Calculations (optB88-vdW, CP2K) are used to find at which share of Cl replaced by Br the lattice parameter a of HfTiN2Cl2 (P2_1/m) equals 8.0234 Å, to within 0.0010 Å. No settings other than 0, 25, 50, 75 and 100 % can be run.

At 75 %, 8.0068 Å is obtained. Too low, but one run does not show which way to go. At 25 %, 8.0152 Å is obtained. Not far enough yet. The next run is at 0 %: 8.0237 Å. This is within the tolerance, and the search ends.